# How the strain along [001] under uniaxial stress sets the Fermi velocity of NiB (Cmcm)

The question is simple: for which strain along [001] under uniaxial stress does the Fermi velocity of NiB (Cmcm) come to 4.758 ×10⁵ m/s, within a margin of 0.007 ×10⁵ m/s? Calculations with LDA in FLEUR supply the answer. The crystal structures had already been relaxed with PBEsol before these calculations were made. The choice is limited, as the calculations can be carried out only at -1.5, -0.75, 0, +0.75 and +1.5 %.

We begin at 0 %, which yields 4.809 ×10⁵ m/s. So far the value is too high, and with a single run there is no telling which direction helps. At +0.75 %, the second run gives 4.835 ×10⁵ m/s. A straight line through the last two runs reaches the target at about −1.47 %. The nearest available setting is −1.5 %, which gives 4.738 ×10⁵ m/s. If the last two results are joined by a straight line, the target lies at about −1.04 %. The nearest setting available, −0.75 %, gives 4.759 ×10⁵ m/s. The result is within the tolerance, so the search finishes after four runs.